So, for TiRu (CsCl type): which biaxial strain in the (001) plane brings its product of resistivity and mean free path to 15.428 ×10⁻¹⁶ Ω m², to within 0.010 ×10⁻¹⁶ Ω m²? We'll work it out with PBE+rVV10L, using VASP. The runs are limited to -0.5, 0, +0.5 and +1 %, with nothing in between.

At 0 %, the result is 15.362 ×10⁻¹⁶ Ω m².

The value is below the target, but one run doesn't tell us which way to move. At +0.5 % we get 15.424 ×10⁻¹⁶ Ω m². So we're within the tolerance, and that ends the search.